This search looked for the biaxial strain in the (0001) plane at which Ru3SiGe4 (P3m1) had a mean nearest-neighbour distance of 2.4223 Å, within 0.0010 Å. All runs used r2SCAN in GPAW. Runs could be carried out only at -2.25, -1.5, -0.75 and 0 %.

A first run was made at -0.75 %. It gave 2.4148 Å. So far the value had been too low. It is established that stretching a crystal usually moves its atoms apart, so 0 % was chosen for the next run, and it gave 2.4223 Å. This was close enough to the target, and we stopped the search at that point.